Finding a given minimum direct gap among crystals that contain selenium

Among 13 crystals that contain selenium, the aim is one with a minimum direct gap of 1.589 eV, within 0.090 eV. Candidates are calculated one after another with SCAN in VASP. The geometries come from a prior relaxation with PBE. The mean atomic mass of each candidate is already known and is listed below.

```
candidate    structure  mean atomic mass (u)
K2SeBr6          Fm-3m                 70.73
Mg5Te3Se2         C2/m                 66.23
HgSe            P3_221                139.78
Mn2TeSe          P-6m2                 79.11
Bi2Se3            Pnma                130.97
MgSe            P6_3mc                 51.64
ZnBeSe2          I-42d                 58.08
KNbCu2Se4         Ama2                 71.87
Pb4Te2SeS         Pmm2                149.38
Na2Bi2Te3Se       Imm2                115.71
TaNbSe5             Cm                 95.53
Na2Bi2SeS3        Imm2                 79.89
Mg4TeSe3         P-43m                 57.72
```

The choice of candidates rests on earlier results for crystals that contain selenium: those with a higher mean atomic mass mostly have a smaller minimum direct gap. The first candidate is K2SeBr6, with a minimum direct gap of 2.227 eV. Since the value is too high, the next choice is TaNbSe5, whose mean atomic mass is higher at 95.53 u. The result is 0.811 eV. A straight line through the last two results puts the target at a mean atomic mass of about 81.90 u. Of those left, Na2Bi2SeS3 comes nearest (79.89 u), and it gives 0.897 eV. The value is too low, so a lower mean atomic mass is needed. KNbCu2Se4, at 71.87 u, gives 1.636 eV. This is the crystal I was looking for, so the search ends here.